Using HSE06@PBE in GPAW 26.7.0, we calculate the band gap of 11 crystals that contain germanium one at a time until one comes to 3.752 eV, within 0.100 eV. The crystal structures had been relaxed with PBEsol before these calculations. The table below lists the known mean atomic mass of each candidate.

```
candidate   structure  mean atomic mass (u)
BaGeO3           R-3m                  51.6
SiGe2SnO8          Pm                  35.0
ZrSiGeO6           P2                  32.0
HfSiGe2O8        P2/m                  40.0
Si4GeSnN8          P1                  29.7
BaGeP2O8         C2/m                  33.3
Mg2SiGeN4          Pc                  25.7
Si6GeSnO16       Immm                  25.7
ZrGeSn2O8         I-4                  44.1
Zr3Ge3N8         R-3m                  43.1
GeSn3F8            C2                  48.4
```

Previous results for crystals that contain germanium point to a simple trend, in which those with a higher mean atomic mass mostly have a smaller band gap. The choice of candidates follows this trend. The first candidate is Si4GeSnN8, and its band gap comes out as 4.249 eV. Too high, so we move to a higher mean atomic mass and try BaGeP2O8 (33.3 u). Its result is 6.380 eV. With BaGeP2O8, the result went away from the target, contrary to the rule of thumb. Clearly the mean atomic mass is not the whole story, but we continue. To bring the result down, we choose BaGeO3, whose mean atomic mass is higher at 51.6 u. The calculation gives 3.674 eV. This crystal meets the target of 3.752 eV within the tolerance, which ends the search after three runs.